Worked example: tuning the ionisation energy of Al2AsP (P3m1) through the thickness of a film with (11-20) faces

Suppose we need Al2AsP (P3m1) with an ionisation energy of 5.899 eV, within 0.020 eV. Which thickness of a film with (11-20) faces achieves this? Calculations with PBE in CP2K will tell. All geometries come from an earlier relaxation with PBEsol. Calculations are available only at the following settings: 3.9, 7.9, 11.8 and 15.7 Å.

At 7.9 Å, the first result is 5.723 eV. The value is too low, but one result does not show the direction. A second run at 3.9 Å gives 5.891 eV. We have reached the target of 5.899 eV within the tolerance, so we stop.